Finding the biaxial strain in the (001) plane that gives TiW (P2_1/m) a chosen mean nearest-neighbour distance

We want the mean nearest-neighbour distance of TiW (P2_1/m) to come to 2.683 Å, give or take 0.002 Å, by changing the biaxial strain in the (001) plane. Each run is a calculation with PET-MAD-S 1.6 in UPET 0.3.1. Only the following settings are available for runs: 0, +0.5, +1 and +1.5 %.

The run at 0 % comes first and gives 2.702 Å. The result at the extreme setting exceeds the target, which leaves settings on a single side. Of these, +0.5 % is the next to run, and it returns 2.694 Å. The linear estimate from the last two runs is about +1.19 %. The nearest setting we can use is +1 %, and it yields 2.682 Å. This result is close enough to the target of 2.683 Å, and we stop here after three runs.